### ZrO2 (P2_1/c): finding the strain along [100] under uniaxial stress that gives a chosen mean nearest-neighbour distance

For ZrO2 (P2_1/c), the mean nearest-neighbour distance depends on the strain along [100] under uniaxial stress. Runs with r2SCAN in the unnamed code are used to find where it equals 2.089 Å, within 0.001 Å. Only the settings -2.4, -1.2, 0, +1.2 and +2.4 % can be computed.

Starting at 0 %, we obtain 2.087 Å.

At this stage the value is too low. Because stretching a crystal usually moves its atoms apart, the search moves to +2.4 %. The result is 2.094 Å.

The last two runs define a straight line. It meets the target at roughly +0.7 %, so the next run is at +1.2 %. The value is 2.090 Å.

The tolerance is satisfied. The search therefore ends.